Which of 11 crystals that contain boron has a minimum direct gap of 0.8 eV, within 0.1 eV? We answer this by calculating the minimum direct gap with LAK in VASP 6.6.1, one candidate after the other.

The following table gives the known mean atomic mass of each candidate.

| candidate | mean atomic mass (u) |
|---|---|
| AlIn2BN4 (Cm) | 40 |
| BP (wurtzite) | 21 |
| B4C (R-3m) | 11 |
| In3BAs2P2 (Pmm2) | 71 |
| GaIn2BP4 (Pm) | 54 |
| Al5BN6 (P3m1) | 19 |
| GaBPN (Pmc2_1) | 31 |
| GaIn4BN6 (P3) | 52 |
| GaIn2BN4 (Pm) | 46 |
| ScInBN3 (P3m1) | 35 |
| AlBAsN (R3m) | 32 |

To choose the next candidate, the workflow relies on earlier results for crystals that contain boron: in these, a higher mean atomic mass mostly comes with a smaller minimum direct gap.

We start with In3BAs2P2, which gives 0.5 eV. The result is below the target. We move to a crystal with a lower mean atomic mass, GaIn2BP4 at 54 u, and obtain 0.8 eV. This is the crystal the search was looking for.